Screening crystals that contain lithium for a target mean nearest-neighbour distance

We search 9 crystals that contain lithium for a mean nearest-neighbour distance of 1.6173 Å, within 0.0200 Å, with one PBEsol calculation in VASP 6.6.1 per candidate.

Known values of mean atomic mass for the candidates are given below.

```
candidate                  mean atomic mass (u)
LiAgO2 (R-3m)                              36.7
NaLi5S3 (Imm2)                             17.1
NaLiTa2Se6 (R32)                           86.6
Li4In2SbAs (P4/mmm)                        56.8
CaLiF3 (cubic perovskite)                  20.8
Li2Nb2Se3O3 (R3)                           48.5
Li12ReMoN8 (P-4m2)                         21.7
NaLi2Sc3N3Cl3 (Cm)                         26.7
Li4PC2N3 (Amm2)                            12.5
```

Earlier results for crystals that contain lithium show that those with a higher mean atomic mass mostly have a larger mean nearest-neighbour distance, which guides the choice.

First, Li4In2SbAs is calculated, giving 2.8593 Å. Since the result is too high, we turn to a lower mean atomic mass and take Li4PC2N3 (12.5 u). It gives 1.6069 Å. This result is within tolerance of the target, so this is the crystal sought.